The task is to find the biaxial strain in the (001) plane at which NiGe (Pnma) has a volume per atom of 13.880 Å³, within 0.020 Å³. The calculations use PBE in GPAW. Results can be obtained at -0.75, 0, +0.75 and +1.5 % only.

The first run, at +0.75 %, gives 13.797 Å³. So far the value is too low. It is known that stretching a crystal usually gives it more volume. This points to +1.5 % as the next setting. The result is 13.894 Å³. The result is close enough to the target. No further runs are needed. The runs, interpolated, place exactly 13.880 Å³ near +1.392 %.